Which of 10 crystals that contain indium has a band gap of 1.036 eV, within 0.100 eV? The band gap is calculated with r2SCAN+D3(BJ) in VASP, one candidate at a time. The crystal structures were relaxed beforehand with PBE.

The mean atomic mass of each candidate is known beforehand. The values are:

| candidate | mean atomic mass (u) |
|---|---|
| In6Te2C3S (Cm) | 84 |
| GaInS3 (Cm) | 56 |
| AgInTe2 (P-42_1m) | 119 |
| In3AsP2 (Cm) | 80 |
| Al3InN4 (Pm-3m) | 31 |
| GaInSb2 (P-4m2) | 107 |
| AlGaIn2O6 (R3) | 42 |
| In4AsP3 (I2_12_12_1) | 78 |
| In2SbAs (Pmm2) | 107 |
| In3As2P (Imm2) | 88 |

For crystals that contain indium, earlier results suggest that a higher mean atomic mass usually comes with a smaller band gap, so the choice follows that trend.

1. The calculation for In6Te2C3S, the first candidate, gives a band gap of 0.000 eV.
2. A candidate with a lower mean atomic mass should bring the value up. The next one is GaInS3, whose mean atomic mass is 56 u, and it gives 1.101 eV.

Its result lies within the tolerance, so this is the crystal that was looked for.